This search covers 11 crystals that contain indium and looks for a formation energy of -3.18 eV/atom within 0.09 eV/atom, using r2SCAN as implemented in VASP for one candidate after another. Earlier calculations give the volume per atom for each candidate, as listed below.

| candidate | structure | volume per atom (Å³) |
|---|---|---|
| ZnIn2S4 | spinel | 21.5 |
| Al5In3N8 | P3m1 | 12.3 |
| InAgO | Cmme | 19.1 |
| In4BSb4As | R-3m | 24.7 |
| In5AsP4 | Cm | 26.3 |
| Ga2In2SbAs3 | Pmm2 | 27.1 |
| K3NaIn4Te8 | P422 | 34.4 |
| In4Au3Sn2 | P-3m1 | 24.2 |
| AlIn5WO12 | P1 | 11.9 |
| GaInSbN | Pmm2 | 21.0 |
| Sc2TiInO6 | R3 | 11.8 |

For crystals that contain indium, earlier results show a formation energy that is mostly higher where the volume per atom is larger. We let this guide which candidate to try.

First up is ZnIn2S4, with a result of -0.83 eV/atom. Above target, so we go to AlIn5WO12, whose volume per atom is smaller at 11.9 Å³. Result: -2.12 eV/atom. The result is above the target. We move to a smaller volume per atom and pick Sc2TiInO6 (11.8 Å³), which gives -3.14 eV/atom. This is close enough: Sc2TiInO6 gives -3.14 eV/atom.